For ZrHfPb2O6 (I4mm), the aim is a volume per atom of 14.33 Å³, within 0.04 Å³. The biaxial strain in the (110) plane is varied, and each setting is calculated with PET-OMat-S in UPET 0.3.1. No settings other than -2, -1, 0, +1 and +2 % can be run.

The first setting tried is 0 %. It gives 14.73 Å³. The value so far is too high. It is known that stretching a crystal usually gives it more volume. The next run therefore uses −1 %, which gives 14.53 Å³. Drawing a straight line through the two latest points places the target near −2.0 %. The run is made at −2 %, the nearest available setting, and gives 14.33 Å³. With this value the target is reached within the tolerance. The search is complete.